We want to find the share of Cs replaced by K at which the longitudinal speed of sound of CsF (rock salt) comes to 3.30 km/s, to within 0.07 km/s, and use PBEsol calculations in VASP for this purpose. It is worth keeping in mind that the runs are limited to a fixed set of settings, namely 0, 25, 50, 75 and 100 %.

We start at 0 % and obtain 2.92 km/s. Since the first run, made at the end of the range, gave a value that was too low, every setting that could raise it lies on the same side. We take 50 % next and find 3.50 km/s. A straight line through the last two runs reaches the target at about 33 %. The nearest setting available is 25 %, which gives 3.16 km/s. At this point the target of 3.30 km/s is bracketed by the neighbouring settings 25 % and 50 %, yet both results still miss the tolerance. The closest result belongs to 25 %, namely 3.16 km/s. If we join the two results by a straight line, it crosses the target at about 35 %.